Which of 11 crystals that contain aluminium has a minimum direct gap of 1.91 eV, to within 0.20 eV? To find out, the minimum direct gap is calculated for one candidate at a time with PBEsol in the unnamed plane-wave code.

The formation energy of every candidate is known from earlier calculations and is listed here.

| candidate | structure | formation energy (eV/atom) |
|---|---|---|
| AlGa4N5 | I-4m2 | -0.7540 |
| Al2In3N5 | I-4m2 | -0.5155 |
| Al2In3N5 | R3m | -0.4627 |
| YAlO3 | R-3c | -3.3984 |
| Al3AsP2 | P-4m2 | -0.5265 |
| Li3AlGa2O6 | P-31m | -2.2183 |
| Al6Sb3As2P | Pm | -0.2574 |
| AlGaCu2O4 | R-3m | -1.7371 |
| Al3In2AsP4 | R3m | -0.3888 |
| AlIn3O6 | R3 | -1.9539 |
| Al3Ga2As5 | R3m | -0.3859 |

Looking at earlier results for crystals that contain aluminium, a higher formation energy generally comes with a smaller minimum direct gap. This trend, limited to crystals that contain aluminium, shapes the search. The search opens with Al3AsP2, and the result is 1.34 eV. The result falls short, pointing to a crystal with a lower formation energy. We take AlGa4N5, at -0.7540 eV/atom, and obtain 2.08 eV. This is the crystal being sought, so the search ends here.